Which of 13 films that contain hafnium has a density of states near the Fermi level of 1.422 states/eV per atom, to within 0.040 states/eV per atom? Candidates are calculated one after another with PBE in the unnamed plane-wave code.

For each candidate, the mean nearest-neighbour distance is available from earlier work and appears in the table below.

```
candidate        crystal structure                     film  mean nearest-neighbour distance (Å)
HfVN2(001)                    Pmmn                   15.3 Å                               2.1328
HfTi3CN3(11-20)                R3m                    7.7 Å                               2.0550
ScZrHf2Si4(100)                  –  11 Å, Sc at the surface                               2.6076
HfTi3(110)                  P4/mmm                    6.4 Å                               2.8112
HfNbAlC(10-10)               P-3m1                    5.5 Å                               2.3184
HfC(110)                 rock salt                    8.2 Å                               2.2514
Hf4CdPd(100)                  C2/m                   11.8 Å                               2.9351
ZrHfSi2(010)                Pmc2_1                   15.9 Å                               2.5825
Hf3Ti2N5(100)                 C2/m                   13.6 Å                               2.1233
Hf4CuAuPt2(110)                  –   9 Å, Au at the surface                               2.7906
HfNbO4(001)                 I4_1/a                   10.4 Å                               1.9927
HfTaC2(11-20)                 R-3m                    6.4 Å                               2.1193
HfSi(100)                     Pnma                   17.2 Å                               2.5742
```

Previous results for films that contain hafnium suggest that the density of states near the Fermi level is mostly higher when the mean nearest-neighbour distance is larger, and the candidates are chosen accordingly. The first candidate is HfC(110), whose density of states near the Fermi level comes out as 0.423 states/eV per atom. Too low. The search turns to Hf4CdPd(100), whose mean nearest-neighbour distance of 2.9351 Å is larger, and finds 1.394 states/eV per atom. The deviation from the target is within the tolerance, which identifies this crystal as the one sought.